**Screening crystals that contain aluminium for a wanted minimum optical phonon frequency**

The aim is to find which of 12 crystals that contain aluminium has a minimum optical phonon frequency of 51.2 cm⁻¹, within 7.0 cm⁻¹. The minimum optical phonon frequency is calculated for one candidate at a time with PBEsol in VASP.

The table below lists the bulk modulus of every candidate, taken from earlier calculations.

| candidate | structure | bulk modulus (GPa) |
|---|---|---|
| AlGa3Bi4 | P-43m | 42.3 |
| Al2GaN3 | P-3m1 | 253.2 |
| Al3Cu | Cmmm | 100.3 |
| AlIn5As3N3 | P3m1 | 81.6 |
| AlBSb2 | R3m | 66.9 |
| AlN | NiAs type | 252.3 |
| MgAl4 | P-1 | 69.7 |
| NbAlNiRu | P4mm | 203.3 |
| Sc2AlGaN4 | Cm | 215.6 |
| AlGaCo | half-Heusler | 128.6 |
| Al2Ga2B3As7 | I-4m2 | 91.7 |
| AlIn2As2N | Imm2 | 80.3 |

The choice was guided by earlier results for crystals that contain aluminium, among which those with a higher bulk modulus mostly also have a higher minimum optical phonon frequency.

Starting with AlIn2As2N, the calculated minimum optical phonon frequency is 43.0 cm⁻¹. The value lies below the target. The next candidate, Al2Ga2B3As7, has a higher bulk modulus of 91.7 GPa and gives 51.9 cm⁻¹. This is within the tolerance, and the search ended after two runs with this crystal.